Among 13 crystals that contain arsenic, we seek one whose mean nearest-neighbour distance is 2.61 Å within 0.03 Å, calculating candidates one by one with r2SCAN in the unnamed plane-wave code.

The search can draw on the mean atomic mass, which is known for every candidate:

| candidate | structure | mean atomic mass (u) |
|---|---|---|
| Al4CdAs4Se | R3m | 60 |
| Cd2Sn2AsP3 | Cm | 79 |
| Li5MoAsPN | Pmmm | 28 |
| In4AsP3 | P3m1 | 78 |
| GaInSbAs | Pmc2_1 | 95 |
| Al2AsP | R-3m | 40 |
| Ba3LaAs2 | Immm | 117 |
| Si3As4 | P-43m | 55 |
| ZrCoAs | P4/nmm | 75 |
| BaMg2As2 | P-3m1 | 67 |
| Ba2TaAsO6 | Fm-3m | 63 |
| LaAl2As2 | P-3m1 | 69 |
| Ga4As3P | Amm2 | 67 |

For crystals that contain arsenic, earlier results link a higher mean atomic mass with a larger mean nearest-neighbour distance in most cases, which indicates where to look next. The search opens with ZrCoAs, at 2.57 Å. This is too low, so a crystal with a higher mean atomic mass is next: In4AsP3, with 78 u. It gives 2.57 Å. The next candidate, Cd2Sn2AsP3, has a higher mean atomic mass of 79 u, chosen because the last result was too low. Its result is 2.53 Å. With Cd2Sn2AsP3, the result moved the wrong way, a sign that the mean atomic mass does not determine everything. The search proceeds nonetheless. With the result below the target, the search moves to a higher mean atomic mass and takes GaInSbAs (95 u), which gives 2.59 Å. This crystal meets the target of 2.61 Å, so the search ends after four runs.